We calculate the density of 14 crystals of space group P4/mmm one after another, with r2SCAN+D3(BJ) in the unnamed plane-wave code, until one lands within 0.30 g/cm³ of 8.97 g/cm³.

The mean atomic mass of each candidate, known beforehand, appears below.

| candidate | mean atomic mass (u) |
|---|---|
| GaAgO2 | 52 |
| Cs2AuPBr6 | 97 |
| KNaTa2S6 | 62 |
| TiNbAsC | 57 |
| Ti2CuRu | 65 |
| TaNbC2 | 74 |
| SrCaSbI | 94 |
| AuPt | 196 |
| Sc2CN | 29 |
| Ca2ScTaO6 | 40 |
| LaTi2AgO6 | 44 |
| BaCaZr2O6 | 46 |
| TaMoC2 | 75 |
| LiLaTi2O6 | 34 |

Among crystals of space group P4/mmm, earlier results show that a higher mean atomic mass mostly goes with a higher density. This guides the choice. The search begins with Sc2CN, whose density is 4.04 g/cm³. Since the value is too low, we choose TaMoC2, whose mean atomic mass is higher at 75 u. Its result is 11.74 g/cm³. A linear estimate points to a mean atomic mass of roughly 58 u. The closest remaining candidate is TiNbAsC, with 57 u. It yields 6.74 g/cm³. By a straight line through the last two results, the target lies near a mean atomic mass of 65 u. Closest among those left is Ti2CuRu with 65 u, and it gives 7.68 g/cm³. That is too low, so the next candidate has a higher mean atomic mass: TaNbC2, at 74 u. It gives 11.17 g/cm³. The search ends without a match. The results so far and the search rule place the wanted crystal at a mean atomic mass between 65 u and 74 u, but no untried candidate falls in that range. The closest result is that of Ti2CuRu, at 7.68 g/cm³.